Which pressure gives LiInTl2Cl6 (P-3m1) a lattice parameter a of 6.705 Å? We accept results within 0.030 Å. The calculations use VASP 6.6.1 with PBE. Only a fixed set of settings can be used. These are 0, 2, 4 and 6 GPa.

The first setting is 0 GPa. It gives 7.227 Å. From physics we know that pressure usually shortens the lattice parameters. The current value is too high, so we move to 4 GPa. The result is 6.789 Å. This is closer, but still short of the target. The next run is at 6 GPa, further on. The result is 6.688 Å. This meets the target. The search is over after three runs.